Which of 10 crystals of the NiAs type reaches an elastic constant C33 of 199.73 GPa within 10.00 GPa? We answer this by calculating each candidate in turn with PBEsol in the unnamed code. Earlier calculations give the mean nearest-neighbour distance of each candidate, as the table lists.

```
candidate  mean nearest-neighbour distance (Å)
AlRh                                      2.56
TiAl                                      2.83
MgTe                                      2.95
AuPb                                      2.88
NiTe                                      2.61
InSn                                      3.06
ZnCu                                      2.57
NbC                                       2.22
AuBi                                      2.87
PdPb                                      2.78
```

The search draws on earlier results for crystals of the NiAs type, in which the elastic constant C33 is mostly lower where the mean nearest-neighbour distance is larger. Our first calculation, on PdPb, returns 163.47 GPa. Since the value lies below the target, we choose a smaller mean nearest-neighbour distance and calculate NiTe (2.61 Å), which gives 176.85 GPa. A linear estimate from the last two results suggests a mean nearest-neighbour distance of about 2.32 Å. Among those left, NbC is nearest, at 2.22 Å. Its result is 562.60 GPa. A linear estimate from the last two results suggests a mean nearest-neighbour distance of about 2.59 Å. Among those left, ZnCu is closest with 2.57 Å. Its result is 251.73 GPa. The search rule, applied to the results so far, puts the mean nearest-neighbour distance of the wanted crystal between 2.57 Å and 2.61 Å. No remaining candidate has a mean nearest-neighbour distance in that window, so the screening stops here. The nearest value comes from NiTe, with 176.85 GPa.